The goal is an electron affinity of 3.008 eV, within 0.100 eV, among 12 films with (001) faces that contain oxygen. Each candidate is calculated in turn, using SCAN in VASP 6.6.1. Before these calculations, the crystal structures were relaxed with PBEsol.

Below, each candidate is listed with its band gap from earlier calculations.

| candidate | crystal structure | film | band gap (eV) |
|---|---|---|---|
| LaNbO4(001) | I4_1/a | 11.5 Å | 4.3 |
| SnO2(001) | rutile | 6.4 Å | 1.3 |
| ZrO2(001) | – | 8 Å, O at the surface | 4.4 |
| Sn3Se2O4(001) | – | 8 Å, Se at the surface | 0.9 |
| LuVO4(001) | I4_1/a | 11.0 Å | 2.9 |
| Zr3Se2O4(001) | – | 8 Å, Se at the surface | 1.1 |
| Zr3S2O4(001) | – | 8 Å, S at the surface | 1.8 |
| YNbO4(001) | P2/c | 5.3 Å | 4.6 |
| Zn2Te3O8(001) | C2/c | 11.5 Å | 3.6 |
| GeO2(001) | rutile | 8.7 Å | 1.1 |
| MnWO4(001) | P2/c | 10.0 Å | 1.5 |
| TiO2(001) | – | 14 Å, O at the surface | 3.1 |

For films with (001) faces that contain oxygen, earlier results mostly pair a larger band gap with a smaller electron affinity. Candidates are picked with this in mind.

A first run on LuVO4(001) yields 4.910 eV. Too high. Moving to a larger band gap, we try YNbO4(001) (4.6 eV) and get 2.998 eV. The search is therefore over: this crystal meets 3.008 eV.